### Identifying a crystal with the required ionisation energy from among films with (110) faces

The task is to find which of 10 films with (110) faces has an ionisation energy of 6.69 eV, to within 0.20 eV. The ionisation energy is calculated for one candidate at a time with HSE06 in VASP. Structural relaxation was carried out separately, with r2SCAN, prior to these calculations.

The band gap of each candidate is known from earlier calculations and is listed below.

| candidate | crystal structure | film | band gap (eV) |
|---|---|---|---|
| CuCl(110) | zinc blende | 5.6 Å | 3.04 |
| In2SbAs(110) | I-42d | 11.2 Å | 1.18 |
| V2Zn2O7(110) | C2/m | 10.1 Å | 3.84 |
| CuBr(110) | zinc blende | 10.1 Å | 2.52 |
| SrCaPCl(110) | P4/mmm | 6.1 Å | 2.02 |
| Ca2AuBi(110) | Heusler | 5.3 Å | 0.50 |
| CsCl(110) | CsCl type | 11.2 Å | 5.40 |
| ScN(110) | zinc blende | 5.1 Å | 1.98 |
| ScAsO4(110) | I4_1/amd | 4.8 Å | 5.21 |
| HgS(110) | zinc blende | 16.7 Å | 1.04 |

The selection draws on earlier results for films with (110) faces, in which a larger band gap has mostly been accompanied by a higher ionisation energy.

In2SbAs(110) was calculated first and gives 5.04 eV. This is below the target, so a crystal with a larger band gap was chosen next: CuBr(110), whose band gap is 2.52 eV. It gives 6.16 eV. The straight line through the two latest results meets the target at a band gap of about 3.15 eV. Among the remaining crystals CuCl(110), with 3.04 eV, is closest, and its result is 6.59 eV. That identifies the crystal sought. The search is complete after three runs.